Biaxial strain in the (0001) plane as a handle on the minimum direct gap of W3MoS8 (P-6m2)

Let's find, for W3MoS8 (P-6m2), the biaxial strain in the (0001) plane at which the minimum direct gap is 1.24 eV, allowing 0.02 eV either way. The calculations are done with PBE+D3(BJ) in GPAW 26.7.0. The runs available to us cover -1.2, 0, +1.2 and +2.4 %, and nothing in between.

Starting with 0 %, the result is 1.48 eV.

Higher than we want. A single run can't show the direction, so we take -1.2 % next and get 1.62 eV.

A straight line through the last two runs hits the target at about +2.1 %. The nearest available setting is +2.4 %, and there we get 1.23 eV.

Close enough to 1.24 eV, and the search ends after three runs.